## Selection from crystals that contain tantalum by bulk modulus

We search 12 crystals that contain tantalum for one with a bulk modulus of 141.0 GPa to within 8.0 GPa, computing each candidate in turn with SevenNet-0 in SevenNet 0.13.0. The table lists the volume per atom for every candidate, taken from previous calculations.

```
candidate,structure,volume per atom (Å³)
HfTa5C6,C2/m,11.44
TaAg4,I4/m,17.89
TaCd2N3,C2/m,12.95
TaSi4C5,R3m,11.14
TaMoC2,P-3m1,11.23
TaNb3O8,P2/m,12.21
Ta3VC4,Pm-3m,10.84
Ta3Nb3As2P4,Pmm2,16.75
TaNbW2,Heusler,17.08
TiTaAl4,Imma,16.12
TaNbAsP,Pm,17.01
Sc2TaNbO8,Pmmm,12.29
```

Earlier results for crystals that contain tantalum show that a larger volume per atom mostly goes with a lower bulk modulus, which guides the choice of candidates. First, HfTa5C6 is calculated, yielding 307.1 GPa. The value is too high. Next comes TaNbW2, with a larger volume per atom of 17.08 Å³, giving 253.1 GPa. Too high: the next candidate needs a larger volume per atom. TaAg4, at 17.89 Å³, yields 110.7 GPa. Within the candidate set, the search yields no hit. The expected volume per atom of the wanted crystal, inferred from the results and the guiding rule, lies between 17.08 Å³ and 17.89 Å³. No untried candidate falls in this range. The closest computed value is 110.7 GPa, for TaAg4.